Using PET-MAD-S 1.6+D3(BJ) in UPET, we look for the biaxial strain in the (001) plane at which the density of Y2AlGa2InN6 (P1) comes to 5.431 g/cm³, with a tolerance of 0.007 g/cm³. Our runs are limited to the settings -0.8, 0, +0.8 and +1.6 %.

We begin with a run at 0 %, which gives 5.528 g/cm³. The current value is too high, and stretching a crystal usually lowers its density. The next setting is therefore +1.6 %. It returns 5.428 g/cm³. The search stops here, with two runs in total, because this value matches 5.431 g/cm³ closely enough.